We have 12 crystals of two elements, and we want the one whose maximum zone-centre phonon frequency without LO shift comes to 455.5 cm⁻¹, give or take 10.0 cm⁻¹. Each candidate gets its own PBEsol calculation in SIESTA 5.4.2. We start from what earlier calculations tell us about the mean nearest-neighbour distance of each candidate:

| candidate | structure | mean nearest-neighbour distance (Å) |
|---|---|---|
| TiV | Cmmm | 2.67 |
| LaBi2 | Cmce | 3.21 |
| CoSi | P2_13 | 2.30 |
| MgCd | CsCl type | 2.98 |
| NbGe3 | I4/mmm | 2.74 |
| TiMo | Cmmm | 2.65 |
| MgPd | CsCl type | 2.73 |
| ZnS | wurtzite | 2.31 |
| Si3C | P-4m2 | 2.06 |
| Ni3Pd | Cu3Au type | 2.54 |
| Al5In | C2/m | 2.86 |
| CoNi3 | C2/m | 2.44 |

For crystals of two elements, earlier results suggest that a larger mean nearest-neighbour distance mostly goes with a lower maximum zone-centre phonon frequency without LO shift. That tells us which candidate to try.

1. First up is NbGe3, with a maximum zone-centre phonon frequency without LO shift of 194.8 cm⁻¹.
2. This is below the target. The next crystal is Si3C, whose mean nearest-neighbour distance of 2.06 Å is smaller. It gives 638.4 cm⁻¹.
3. A straight line through the last two results puts the target at a mean nearest-neighbour distance of about 2.34 Å. Of the crystals left, ZnS comes closest with 2.31 Å, and it gives 337.1 cm⁻¹.
4. From the last two results, a straight line says we need a mean nearest-neighbour distance of roughly 2.21 Å. Among the remaining crystals, CoSi is nearest with 2.30 Å. Its result is 451.4 cm⁻¹.

That settles it: this is the crystal we were looking for, found after four runs.